For Ba3Ti2SnO9 (Cmmm), I searched for the pressure that sets its lattice parameter c to 4.0261 Å, within 0.0040 Å, using rigid-ion Morse in LAMMPS. The settings available to me were limited to 0, 2.5, 5 and 10 GPa.

I started at 0 GPa and got 4.0643 Å. So far the value was too high. It is well established that pressure usually shortens the lattice parameters, so the next setting to try was 5 GPa, and it gave 4.0239 Å. This falls within the tolerance, and I stopped there. Interpolated between the runs, the point of exactly 4.0261 Å comes at about 4.73 GPa.